The goal is an ionisation energy of 3.71 eV, with a tolerance of 0.20 eV, among 10 films with (001) faces. We work through them one by one with r2SCAN calculations in VASP 6.6.1. Before these calculations, the crystal structures had already been relaxed with PBEsol. From earlier calculations, we already know the band gap of each candidate:

| candidate | crystal structure | film | band gap (eV) |
|---|---|---|---|
| MgWO4(001) | P2/c | 9.9 Å | 3.58 |
| TiMoN2O2(001) | C2/m | 6.3 Å | 1.67 |
| MgTa2O6(001) | P4_2/mnm | 18.4 Å | 3.16 |
| SiGe(001) | C2/m | 20.1 Å, H-capped | 0.98 |
| Si3Ge2(001) | C2/m | 16.0 Å, H-capped | 1.18 |
| BaH2(001) | Pnma | 11.6 Å | 2.99 |
| AlNO4(001) | P2_1 | 7.9 Å | 2.10 |
| AgAsO2(001) | C2 | 6.3 Å | 2.59 |
| ScN(001) | rock salt | 13.5 Å | 0.27 |
| KCl(001) | rock salt | 15.6 Å | 5.83 |

Among films with (001) faces, a larger band gap has mostly gone with a higher ionisation energy in earlier results, so we can use the band gap as a guide.

1. The first candidate is SiGe(001), which gives 4.75 eV.
2. The value is above the target, so we move to ScN(001), with its smaller band gap of 0.27 eV. It gives 3.68 eV.

Since the result is within the tolerance of the target value, this is the crystal we wanted.